The problem is to find which of 13 crystals that contain gallium has a band gap of 0.856 eV, within 0.080 eV. The band gap is calculated with LDA in GPAW, for one candidate at a time. The crystal structures used here had previously been relaxed with PBEsol.

For all candidates, the mean atomic mass is known in advance. The values are as follows.

```
candidate      structure  mean atomic mass (u)
ZnGa2S4              I-4                 47.58
GaIn2BN4              Pm                 45.78
Al2GaSbAs2          P3m1                 65.88
Al5GaP6             P3m1                 32.54
Ga2In2TeSe3         Fmm2                 91.70
Ga4SbAs3           P-43m                 78.18
AlGaIn2Te2Se2         C2                 92.44
GaInO3               R3c                 46.51
AlGaIn6P8             Pm                 64.59
AlGa4As4P             Cm                 63.65
Ga2In4Sb3P3         P3m1                 88.08
Ga5SbAs4            Imm2                 77.01
ScGaN2             P-4m2                 35.67
```

Among crystals that contain gallium, a higher mean atomic mass has mostly gone together with a smaller band gap in earlier results. We use this tendency to choose among the candidates.

The first candidate is AlGaIn6P8. Its band gap comes out as 0.642 eV. Since the value is too low, the next candidate should have a lower mean atomic mass. We choose AlGa4As4P (63.65 u), which gives 0.868 eV. This crystal is therefore the one sought, and the search ends here.